# Selecting from crystals of four elements by elastic constant C33

Aim: among 12 crystals of four elements, find one with an elastic constant C33 of 57 GPa, within 10 GPa. Candidates are calculated one by one with MACE-MPA-0 in MACE 0.3.16.

Known mean nearest-neighbour distance per candidate, taken from previous calculations:

\begin{tabular}{lrr}
\hline
candidate & structure & mean nearest-neighbour distance (Å) \\
\hline
Sc4ZnCdO8 & R3m & 2.047 \\
LaScRu2O6 & R3 & 2.103 \\
Sc2FeGe2Sn4 & I4/mmm & 2.667 \\
Na2Li4InSb & R-3m & 2.979 \\
In2CdGeSb4 & I-42m & 2.751 \\
MgGeSn2O6 & R3 & 2.107 \\
AlInB2N4 & P-4m2 & 1.744 \\
ScFeAu2O4 & P-3m1 & 2.080 \\
Ni2Ir2SiGe & P-6m2 & 2.427 \\
Ca8Sb4H2O & I4/mmm & 2.616 \\
YSc2GaN4 & R-3m & 2.257 \\
NaLaZr2O6 & P4/mmm & 2.239 \\
\hline
\end{tabular}

For crystals of four elements, mean nearest-neighbour distance and elastic constant C33 have mostly moved in opposite directions in earlier results: a larger mean nearest-neighbour distance, a lower elastic constant C33. Candidates are picked accordingly. First run on Ni2Ir2SiGe: 413 GPa. Since the value is above the target, In2CdGeSb4 follows, with its larger mean nearest-neighbour distance of 2.751 Å. It gives 51 GPa. This crystal meets the target within tolerance, found after two runs. End of search.